### The biaxial strain in the (001) plane required for a chosen volume per atom in ZnTe (zinc blende)

We wish to determine the biaxial strain in the (001) plane for which ZnTe (zinc blende) has a volume per atom of 27.747 Å³, allowing a tolerance of 0.030 Å³. Each trial is a calculation with PBEsol, carried out in VASP. Calculations are available only at the following settings: -0.8, 0, +0.8 and +1.6 %.

A first calculation at 0 % gives a value of 27.938 Å³.

As the value found so far is too high and stretching a crystal usually gives it more volume, the search continues with -0.8 %. The result at this setting is 27.739 Å³. This lies within the tolerance of the target, and the search ends here after two runs.